### Determination of the share of P replaced by Te at which AlP (wurtzite) attains a specified lattice parameter a

For AlP (wurtzite), runs with r2SCAN in the unnamed code were used to locate the share of P replaced by Te that gives a lattice parameter a of 3.8919 Å ± 0.0020 Å. Calculations are available only at the following settings: 0, 4.17, 6.25 and 12.5 %.

The run at 0 %, the first of the series, gives 3.8664 Å.
A value that is too low at the outermost setting leaves only one direction open. This was the outcome of the first run, and the search continued with 6.25 %, which gave 3.8959 Å.
Between 0 % and 6.25 % the result passes the target. The intermediate setting 4.17 % is therefore tried, giving 3.8914 Å.
With this result the target of 3.8919 Å is met within the tolerance, and the search ends.
For reference, interpolation between the runs gives about 4.40 % for exactly 3.8919 Å.